Question: at which biaxial strain in the (0001) plane does the band gap of Ga3InSe2S2 (P3m1) reach 0.43 eV, within 0.03 eV? Calculations with LDA in CP2K 2026.2 answer it. Runs are available only at 0, +1, +2 and +3 %.

At 0 %, the first run gives 0.86 eV.

Since the first value was too high and came from an end setting, the search can only move one way. It moves to +1 %, which gives 0.64 eV.

The last two runs, joined by a straight line, point to about +2.0 %. The closest available setting is +2 %, which gives 0.43 eV.

This meets the target of 0.43 eV. No further runs.

Runs, in the order made:

| strain (%) | band gap (eV) |
|---|---|
| 0 | 0.86 |
| 1 | 0.64 |
| 2 | 0.43 |